A search among films with (010) faces that contain oxygen for a chosen electron affinity

In this section I look among 15 films with (010) faces that contain oxygen for one whose electron affinity is 3.222 eV, to within 0.200 eV. Each candidate was calculated in turn with PBEsol, using VASP 6.6.1. I begin with the band gap of the candidates, known from earlier calculations and given in the table below.

| candidate | crystal structure | film | band gap (eV) |
|---|---|---|---|
| ScAlCu2O4(010) | C2/m | 7.6 Å | 2.0 |
| TaNbO5(010) | P2_1/m | 3.8 Å | 2.7 |
| Li2NbSbO6(010) | Amm2 | 10.0 Å | 1.4 |
| Ca2PbO4(010) | Pbam | 4.9 Å | 1.9 |
| KClO3(010) | – | 11 Å, O at the surface | 5.1 |
| K4C4S3N4O(010) | – | 13 Å, O at the surface | 4.3 |
| MgZn2CdO4(010) | Cm | 8.3 Å | 1.3 |
| CaSc2ZrO6(010) | P2_1/c | 5.1 Å | 3.4 |
| Ba2LaTaO6(010) | C2/m | 6.0 Å | 2.3 |
| Zn3CdO4(010) | Cm | 5.0 Å | 1.3 |
| Mg5ZnO6(010) | Cmmm | 6.3 Å | 2.3 |
| ZnCdO2(010) | Cm | 5.1 Å | 1.1 |
| Pt2GeCO2(010) | Pc | 10.8 Å | 0.5 |
| LiHC2O2(010) | P-1 | 9.4 Å | 2.9 |
| La2MgTiO6(010) | P2_1/c | 8.4 Å | 3.0 |

Among films with (010) faces that contain oxygen, a larger band gap has mostly gone together with a smaller electron affinity in earlier results, and I let this guide my choice.

A first calculation, for TaNbO5(010), gives 4.038 eV.

Too high. The next choice is therefore CaSc2ZrO6(010), with a larger band gap of 3.4 eV. Its result is 1.738 eV.

From the last two results, a linear estimate gives a band gap of about 2.9 eV for the target. The candidate left with the closest band gap is LiHC2O2(010) (2.9 eV), and it gives 3.340 eV.

This is the crystal I was looking for, so the search ends here, after three runs.